There are 12 crystals of four elements to choose from. The target is a volume per atom of 23.21 Å³, with a tolerance of 0.70 Å³. The candidates are calculated one after another with PBE in VASP. The table below shows the known mean atomic mass of each candidate.

```
candidate            mean atomic mass (u)
BaNi2SiPb (I4mm)                       98
Mg2HgTe2S (P3m1)                       89
Pr2Mn2In9Ru (Cmcm)                    109
LuBi2BrO4 (P4/mmm)                     92
Rb2Al2Sb2O7 (P-3m1)                    45
Y3Sc3InN7 (R3m)                        44
La2Mn3Si4Ge2 (Cmcm)                    64
Mg3Co11As6P (Pm)                       57
Cu6AsPS8 (Pm)                          46
Li4H3BrO3 (P2_1/m)                     14
Ga2In2Sb3P (Pmm2)                      96
Mg2BeAsP (P3m1)                        33
```

The choice of candidate follows earlier results. For crystals of four elements, the mean atomic mass and the volume per atom mostly rise together. First, Cu6AsPS8 is calculated. The result is 18.17 Å³. This is too low. The next choice is La2Mn3Si4Ge2, which has a higher mean atomic mass of 64 u. Its result is 18.73 Å³. The value lies below the target. A crystal with a higher mean atomic mass is therefore next. This is LuBi2BrO4, at 92 u. The result is 17.48 Å³. The result for LuBi2BrO4 moved away from the target, against the rule of thumb. So the mean atomic mass is not all that counts. The search continues. Since the value is too low, the search moves to a higher mean atomic mass. The next candidate is BaNi2SiPb, with 98 u. It gives 22.63 Å³. The target of 23.21 Å³ is met within the tolerance. The search over crystals took four runs.